What we set out to find was the strain along [100] under uniaxial stress that brought the effective hole mass of ZrHfTi2O8 (Cmm2) to 2.158 mₑ within 0.010 mₑ, using MS2 calculations in VASP. The structures we used had already been relaxed with r2SCAN, a different method from the one used here. Only the settings -1, -0.5, 0, +0.5 and +1 % are admissible for the calculations.

Our first try was at 0 %, which came out at 2.262 mₑ. Since the result was too high and one run said nothing about the direction, the next run went at −0.5 %. It came out at 2.203 mₑ. Going by a straight line through the two latest results, the target sat at roughly −0.88 %. The closest setting on offer was −1 %, which came out at 2.151 mₑ. That fell inside the tolerance, and we were done after three runs.